This section follows a search for the strain along [11-20] under uniaxial stress that brings the maximum zone-centre phonon frequency without LO shift of YHSe (P-6m2) to 1146 cm⁻¹, with a tolerance of 4 cm⁻¹, based on PBEsol runs in VASP 6.6.1. Runs are available at -2.4, -1.2, 0, +1.2 and +2.4 % and at no other settings, which means the setting in question can only be one of these.

Starting at −2.4 %, the calculation gives 1182 cm⁻¹.

With the first run placed at an extreme setting and its result too high, the remaining choices all lay on one side of it. The search therefore continued with 0 %, and the result there was 1110 cm⁻¹.

From a straight line through the last two runs, the target should be reached at about −1.2 %. The next run is therefore made at −1.2 %, the nearest setting available, and gives 1146 cm⁻¹.

This satisfies the tolerance, and the search is complete.